The question was at which share of O replaced by Se the volume per atom of MgZnO2 (P-6m2) reaches 11.2 Å³, within 0.6 Å³. It was answered by calculations with PBEsol in VASP 6.6.1. Only 0, 16.7, 66.7, 83.3 and 100 % are available as settings for these runs.

At 66.7 %, the first run gave 19.4 Å³. Too high a value was obtained, and one run does not show which way to go. A second run at 16.7 % gave 13.1 Å³. A linear estimate from the last two runs puts the target at about 2 %, so the nearest setting available, 0 %, was used next. It gave 11.2 Å³. The tolerance is met by this value, so the search was concluded.